### Finding a crystal with the wanted volume per atom among crystals that contain aluminium

Among 12 crystals that contain aluminium, we want one whose volume per atom comes to 24.70 Å³, within 0.70 Å³. Calculations run one candidate at a time with LDA in CP2K. Below is the mean atomic mass for all candidates, known before the search starts.

| candidate | structure | mean atomic mass (u) |
|---|---|---|
| Al3AsP2 | Pmn2_1 | 36.3 |
| Al2SbAs | Pmn2_1 | 62.7 |
| Al2InAsP2 | P3m1 | 50.9 |
| ZnAl | Cmmm | 46.2 |
| Al2GaInSb4 | Pmm2 | 90.7 |
| YAl3N4 | P3m1 | 28.2 |
| AlGa2P3 | Imm2 | 43.2 |
| Al4As3P | Pc | 45.5 |
| AlGaSbAs | I2_12_12_1 | 73.3 |
| AlBN2 | R3m | 16.5 |
| Al2Cu | I4/mcm | 39.2 |
| Al2GaSb3 | I-4m2 | 81.5 |

Among crystals that contain aluminium, a higher mean atomic mass has mostly gone with a larger volume per atom in earlier results. We use that to guide the choice.

First up is Al2InAsP2, with a volume per atom of 22.34 Å³. Below the target. Al2SbAs has a higher mean atomic mass, 62.7 u, and gives 25.20 Å³. That matches the target of 24.70 Å³, and the search ends after two runs.